## Search over share of As replaced by P for a target volume per atom of AlGaIn2As4 (Pmm2)

Goal: a volume per atom of 23.5 Å³ (tolerance 0.2 Å³) for AlGaIn2As4 (Pmm2), by adjusting the share of As replaced by P. Method: PBE in VASP 6.6.1. In this setup, runs are possible only at 0, 25, 50, 75 and 100 %.

I started at 50 % and obtained 24.9 Å³. With the value too high and only one run done, I chose 75 % as a probe. It gave 24.2 Å³. The linear estimate from the two latest runs is 100 %. Taking the nearest setting, 100 %, I obtained 23.5 Å³. The result lies within the tolerance of the target, so no further runs are needed.